This section seeks the biaxial strain in the (110) plane that brings the mean nearest-neighbour distance of SnO2 (rutile) to 2.071 Å within 0.003 Å, using a series of PBEsol calculations in GPAW 26.7.0. The set of settings at which calculations were possible is limited to -2.4, -1.2, 0, +1.2 and +2.4 %.

The starting point is 0 %, for which the calculation returns 2.062 Å. At this stage the result is too low. It is known that stretching a crystal usually moves its atoms apart, and the search therefore moves to +2.4 %. This setting gives 2.079 Å. On a linear estimate from the last two points, the target should be reached at roughly +1.3 %. At +1.2 %, the nearest setting available, the calculation gives 2.072 Å. The result is therefore within the tolerance, and the search concludes.